Screening crystals of four elements for a target mean nearest-neighbour distance

One candidate at a time, PBEsol calculations in GPAW 26.7.0 give the mean nearest-neighbour distance of 9 crystals of four elements, until one reaches 2.694 Å within 0.030 Å. Already known for every candidate is the mean atomic mass, listed here:

```
candidate,mean atomic mass (u)
MgBeCd2Se4 (Pmm2),71.75
SrVNiAs2 (I-4m2),69.42
BaFe2SbP (I4mm),80.35
Sc2SiGeO7 (Cm),27.51
InCuAgSn (Pmn2_1),101.24
TiWCN (R3m),64.43
ZnNiCuAu (F-43m),96.15
MgZnAgGe (F-43m),67.55
CdSnPbSe3 (P3m1),112.54
```

The choice of candidate follows a trend from earlier results for crystals of four elements: where the mean atomic mass is higher, the mean nearest-neighbour distance is mostly larger as well.

Calculation of ZnNiCuAu comes first and gives 2.575 Å.

With the value too low, InCuAgSn follows, with a higher mean atomic mass of 101.24 u. It yields 2.694 Å.

This crystal meets the target of 2.694 Å, found after two runs.